Which biaxial strain in the (001) plane gives Sc3TaO7 (C222_1) a density of 5.274 g/cm³? A deviation of up to 0.010 g/cm³ is accepted. The density is calculated with PBE in VASP. Only -2, -1, 0, +1 and +2 % are open to calculation.

Start at 0 %. This gives 5.390 g/cm³. The result is too high, and stretching a crystal usually lowers its density. So +1 % is the next setting. It yields 5.320 g/cm³. The linear estimate from the last two runs is about +1.7 %. We take +2 %, the nearest available, and obtain 5.248 g/cm³. +1 % and +2 % are neighbours, and the target of 5.274 g/cm³ falls between their results. Neither is close enough. The better of the two is +2 %, at 5.248 g/cm³. Between them, a straight line crosses 5.274 g/cm³ at about +1.6 %.